Which of the 15 crystals of space group Cmc2_1 has a volume per atom of 14.5 Å³, to within 0.5 Å³? Calculations with PBEsol in VASP answer this, taking one candidate at a time. Known mean atomic mass of the candidates:

```
candidate	mean atomic mass (u)
Ga3AlN4	36.52
Al2O3	20.39
GaAl3N4	25.84
HBr	40.46
Ga2InN3	49.38
Ga2InAs3	79.84
AlN	20.49
Y2AlN3	41.14
AlIn2N3	49.77
Si2N2O	20.04
ZnO	40.69
InCl	75.13
ScAl2N3	23.49
YAl3N4	28.23
ScAl3N4	22.74
```

Earlier results for crystals of space group Cmc2_1 show that those with a higher mean atomic mass mostly have a larger volume per atom. This guides the choice of the next candidate.

The first candidate is Ga2InAs3, with a volume per atom of 24.4 Å³. Too high. Next: Y2AlN3, with a lower mean atomic mass (41.14 u). Result: 14.6 Å³. The tolerance is met, and this crystal is the one looked for. The search took two runs.